### Target band gap in crystals of three elements

Candidates: 15 crystals of three elements. Target band gap 2.89 eV ± 0.20 eV. One calculation per candidate, HSE06, VASP 6.6.1. Input structures: relaxed with PBE.

Candidates with their known mean atomic mass:

```
candidate  structure  mean atomic mass (u)
MgAgSb        P4/nmm                 84.64
MnNiCl4         Cmmm                 42.57
EuGeN2          P3m1                 63.15
CsPbCl3         Amm2                 89.29
Li2SnF6        P-31m                 27.40
CaPdCl6          R-3                 44.90
InBN2           P3m1                 38.41
Cd3TeSe2        Immm                103.80
BiSeI           Pnma                138.28
SnSO           P2_13                 55.59
LiMgH3           R3c                  6.85
Na3BiSe3       P2_13                 73.55
Hf3SiO8         C2/m                 57.63
SnPb4Se5      I4/mmm                134.24
HfGe3O8         Pmmm                 43.70
```

The choice of candidates relies on earlier results for crystals of three elements, in which a higher mean atomic mass has mostly come with a smaller band gap. The first candidate, LiMgH3, gives 5.13 eV. Above target, so higher mean atomic mass next: HfGe3O8, mean atomic mass 43.70 u, gives 2.78 eV. This crystal fits. No further candidates checked.